Find the biaxial strain in the (0001) plane for which the band gap of ZrS2 (CdI2 type) equals 1.272 eV, within 0.010 eV. The calculations use G0W0@PBEsol and run in VASP. The crystal structures were relaxed beforehand with PBE+D3(BJ). The runs can be done at -2.4, -1.6, -0.8 and 0 %. No other settings are possible.

First, a run at -2.4 %. This gives 1.200 eV. The first run used a setting at one end of the range, and its value is too low. Only settings on one side remain. The next run uses -0.8 %. It gives 1.356 eV. Draw a straight line through the last two results. It meets the target near -1.66 %. We run at -1.6 %, the closest setting. The result is 1.278 eV. This is within the tolerance, so the search ends.